I search for the pressure that gives AlGa2N3 (P3m1) a change in volume per atom of −3.929 %, within 0.200 %. The runs use CHGNet 0.3.0+D3(BJ) in the chgnet package. The available runs cover 4, 8, 12 and 16 GPa, with nothing in between.

At 16 GPa, the first run comes out at −7.029 %.

A value below the target came from the very first run, which used an extreme setting. Only the settings on the opposite side are left, and 8 GPa is tried next, giving −3.932 %. This lies within the tolerance, so I stop the search.